Setting the maximum zone-centre phonon frequency without LO shift of MgCl2 (rutile) through the biaxial strain in the (001) plane

Here is the question. At which biaxial strain in the (001) plane does the maximum zone-centre phonon frequency without LO shift of MgCl2 (rutile) reach 297.96 cm⁻¹, within 0.90 cm⁻¹? We answer it with PBE calculations in VASP 6.6.1. The catch is that runs exist for -2, -1, 0, +1 and +2 % and for nothing in between.

First try: 0 %. That gives 307.91 cm⁻¹. Too high. With only one point, the direction is unclear. A second run at +2 % gives 317.22 cm⁻¹. A linear estimate from the last two points puts the target near -2.1 %. We run at -2 %, the closest available setting. That gives 298.47 cm⁻¹. This is close enough to 297.96 cm⁻¹. We are done, after three runs.